Finding a chosen minimum direct gap in one of the crystals of space group P2_1/c that contain carbon

Goal: find among 8 crystals of space group P2_1/c that contain carbon one with a minimum direct gap of 3.270 eV within 0.050 eV. Candidates are calculated one after another using HSE06+D3(BJ) in the unnamed plane-wave code. Table of formation energies, one per candidate, from earlier calculations:

```
candidate      formation energy (eV/atom)
As2TeH4C                             0.58
H3C4O                               -0.13
H3SeC4                               0.14
ZnH10C10Br4N2                       -0.28
ZnH10C10N2F4                        -0.52
H3C4S                                0.04
TeH3C4                               0.23
TeH4CN2                             -0.08
```

Known trend for crystals of space group P2_1/c that contain carbon: as formation energy rises, minimum direct gap mostly falls. The choice of candidates follows this. The search starts with TeH3C4, which gives 2.628 eV. The result is below the target. TeH4CN2 has a lower formation energy (-0.08 eV/atom) and is tried next. It gives 4.228 eV. Linear estimate: formation energy about 0.11 eV/atom. Closest left: H3SeC4, at 0.14 eV/atom. Value: 3.302 eV. This crystal fits. The search is complete after three runs.